The question here is which share of In replaced by Zn brings the lattice parameter a of In2SbAs (P3m1) to 4.41 Å within 0.01 Å. It is answered with PBEsol calculations in VASP. At settings other than 0, 5.56, 12.5 and 25 %, no runs could be done.

A first run at 25 % results in 4.26 Å. With the first run at the limit of the range and its value too low, only the settings on the far side were left to try. 12.5 % came next and gave 4.35 Å. A linear estimate based on the last two runs points to about 4.2 %. We therefore run at 5.56 %, the closest available setting, and obtain 4.41 Å. This is within the tolerance, so the search ended after three runs.